Target: a Fermi velocity of 6.97 ×10⁵ m/s for AlNi (CsCl type), within 0.01 ×10⁵ m/s. The setting varied is biaxial strain in the (111) plane, and each run is carried out with PBE in VASP. Runs are possible at 0, +1.5, +3 and +4.5 % and at no other setting.

Starting at +3 % gives a value of 7.05 ×10⁵ m/s.

The value is above the target. With only one point, the direction is not yet known, so the next run is at +1.5 %, giving 7.15 ×10⁵ m/s.

The last two runs, joined by a straight line, point to about +4.2 %. Running at the nearest available setting, +4.5 %, gives 6.97 ×10⁵ m/s.

As this falls within the tolerance, the search is complete after three runs.